## Volume per atom of La3Ti2N3O4 (I-4m2) as a function of strain along [110] under uniaxial stress

The aim is to find the strain along [110] under uniaxial stress at which the volume per atom of La3Ti2N3O4 (I-4m2) reaches 13.60 Å³, within 0.01 Å³. Calculations with PBE in VASP 6.6.1 are used to answer this. Because the runs were restricted to -2, -1, 0, +1 and +2 %, intermediate settings are not considered here.

A first calculation is made at 0 % and gives 13.49 Å³.

It is known that stretching a crystal usually gives it more volume. With the current value too low, the search therefore continues at +2 %, where the result is 13.61 Å³.

In total two runs were needed, as this result falls within the tolerance.

By interpolation between the runs, the value of exactly 13.60 Å³ corresponds to about +1.83 %.